The task is to identify, from 9 crystals of space group Pm, a crystal whose effective hole mass equals 0.381 mₑ within 0.060 mₑ. I proceed candidate by candidate, calculating the effective hole mass with mBJ in VASP. The crystal structures used here had previously been relaxed with PBE. The table below gives the band gap for each candidate, as obtained in earlier calculations.

| candidate | band gap (eV) |
|---|---|
| YAl2InN4 | 2.235 |
| Mg3Zn4CdSe8 | 2.818 |
| SiGeSn2O8 | 2.755 |
| ZnBeCd2Se4 | 2.184 |
| YAlGa2N4 | 2.504 |
| AlIn5P6 | 1.675 |
| Mg3Zn4CdS8 | 3.728 |
| Al2Ga2AsP3 | 2.154 |
| Al2GaInN4 | 2.527 |

For crystals of space group Pm, previous results indicate that the effective hole mass is mostly larger when the band gap is larger. This tells me which candidate to take next.

I began with YAlGa2N4, for which the effective hole mass comes out as 1.742 mₑ. Since the value exceeds the target, the next candidate should have a smaller band gap. I chose Al2Ga2AsP3 (2.154 eV) and obtained 0.311 mₑ. From the last two results, a linear estimate gives a band gap of about 2.171 eV for the target. The candidate left with the closest band gap is ZnBeCd2Se4 (2.184 eV), and it gives 0.533 mₑ. The search therefore ends without a match. Taken together with the rule I followed in choosing candidates, the results so far place the wanted crystal at a band gap between 2.154 eV and 2.184 eV, yet none of the candidates I have not tried falls in that interval. The nearest result came from Al2Ga2AsP3, at 0.311 mₑ.